We search for the biaxial strain in the (0001) plane that brings the band gap of Al3SbAs2 (P3m1) to 0.28 eV ± 0.01 eV, using PBEsol in VASP. The accessible settings are limited to -1, -0.5, 0, +0.5 and +1 %.

A first calculation at 0 % returns 0.36 eV. This is too high, and one run does not show which way to go. A second run at +1 % gives 0.28 eV. With the result this close to 0.28 eV, within the tolerance, no further runs are needed. The search took two runs.